Among 8 crystals of space group Imm2 that contain nitrogen, we seek one whose effective electron mass equals 0.22 mₑ within 0.01 mₑ. The effective electron mass is computed with LDA in CP2K, for a single candidate per run.

We begin from values obtained in earlier calculations. The band gap of each candidate is shown below.

| candidate | band gap (eV) |
|---|---|
| As3N5 | 1.28 |
| AlGa2N3 | 2.61 |
| ScAlGaN3 | 1.56 |
| YSc2In2N5 | 0.87 |
| Ga4InN5 | 1.08 |
| Sc2AlIn2N5 | 1.39 |
| Ge2N2O | 3.20 |
| Sc2GaIn2N5 | 1.15 |

Previous results for crystals of space group Imm2 that contain nitrogen suggest a rule we can use here: a larger band gap mostly comes with a larger effective electron mass. We pick candidates accordingly. We begin with Ge2N2O. Result: 0.36 mₑ. Since we are above the target, we move to a smaller band gap. AlGa2N3, at 2.61 eV, gives 0.23 mₑ. That meets the target of 0.22 mₑ, so the search stops with this crystal.